## Search among crystals of space group R3 that contain oxygen for a prescribed minimum direct gap

The search covers 10 crystals of space group R3 that contain oxygen, with the aim of finding a minimum direct gap of 1.7 eV (tolerance 0.1 eV). Candidates were calculated one after another with RPBE in GPAW. Prior to these calculations, the crystal structures were relaxed with PBE. For all candidates, the mean atomic mass is already known and is given in the following table.

```
candidate   mean atomic mass (u)
Li2TaSbO6                  41.26
Li2TiWO6                   34.16
HfTiInCuO6                 50.07
Al3InO6                    29.18
GaIn2BiO6                  60.43
Li2TaAsO6                  36.57
ScGaIn2O6                  44.03
Li2TaPO6                   32.18
Mg2HfSiO6                  35.12
AlIn3O6                    46.74
```

Earlier results for crystals of space group R3 that contain oxygen show that those with a higher mean atomic mass mostly have a smaller minimum direct gap. This trend guided the choice of candidates.

1. For Li2TaAsO6, the first candidate, the calculated minimum direct gap is 3.1 eV.
2. This is above the target, so a crystal with a higher mean atomic mass was chosen next: HfTiInCuO6, whose mean atomic mass is 50.07 u. It gives 1.1 eV.
3. The linear estimate from the last two results is a mean atomic mass of about 46.02 u. The closest remaining candidate is AlIn3O6, with 46.74 u, and it yields 1.7 eV.

This crystal meets the criterion, and the search stops here.